Calculations with HSEsol, run in the unnamed code, are used here to find the pressure that brings the volume per atom of AlNiCu (Imma) to 11.737 Å³ within 0.020 Å³. Not every setting is open to calculation. Runs can be carried out at 0, 1.5, 3, 4.5 and 6 GPa only.

To begin with, a calculation at 0 GPa yields 12.139 Å³.

The result so far is too high, and physics points the way: pressure lowers the volume per atom. Moving accordingly to 3 GPa gives 11.928 Å³.

A linear estimate puts the target at about 5.7 GPa. With 6 GPa as the closest available setting, the calculation returns 11.733 Å³.

Close enough: the search is complete.

Laid out in order, the runs described above look like this.

```
pressure (GPa)	volume per atom (Å³)
0	12.139
3	11.928
6	11.733
```